At which pressure does the lattice parameter c of SiO2 (P4_32_12) reach 6.272 Å, within 0.030 Å? Calculations with PBEsol in GPAW 26.7.0 answer this. Only the values 2.5, 5, 7.5 and 10 GPa can be sampled in the calculations.

At 7.5 GPa, the first run gives 6.220 Å. The value so far is too low. We know that pressure usually shortens the lattice parameters. The next run therefore used 5 GPa. It gave 6.367 Å. The results for 5 GPa and 7.5 GPa lie on either side of the target of 6.272 Å. These settings are neighbours. Neither is within the tolerance, so no setting fits. The nearest result is 6.220 Å, from 7.5 GPa. Between the two, a straight line reaches the target at about 6.6 GPa.